An ionisation energy of 4.95 eV, within 0.10 eV, is sought among 9 films with (001) faces. For this purpose, the candidates are calculated individually with VASP at the r2SCAN level. Structural relaxation was carried out with PBEsol before the calculations reported here.

The band gap of each candidate, known from earlier calculations, is listed in the following table.

| candidate | crystal structure | film | band gap (eV) |
|---|---|---|---|
| YbTe(001) | – | 12 Å, Yb at the surface | 1.75 |
| SnO2(001) | – | 8 Å, Sn at the surface | 1.00 |
| Sc2GaN3(001) | I4/mmm | 19.7 Å | 0.65 |
| CrO2(001) | P4_2/mnm | 5.8 Å | 1.03 |
| CoSbS(001) | P2_13 | 11.5 Å | 0.32 |
| TiGeO4(001) | P-42_1m | 11.8 Å | 2.06 |
| KCl(001) | rock salt | 15.6 Å | 5.83 |
| PbS(001) | rock salt | 14.7 Å | 0.98 |
| Si3Ge(001) | P2/m | 20.1 Å, H-capped | 0.75 |

Among films with (001) faces, earlier results indicate that the ionisation energy is mostly higher where the band gap is larger. This trend was used in selecting candidates.

1. For PbS(001), the first candidate, the ionisation energy is calculated to be 4.34 eV.
2. With the result below the target, YbTe(001) is selected next for its larger band gap of 1.75 eV. This yields 4.98 eV.

As this value lies within the tolerance of the target, the search among the crystals was concluded with this candidate.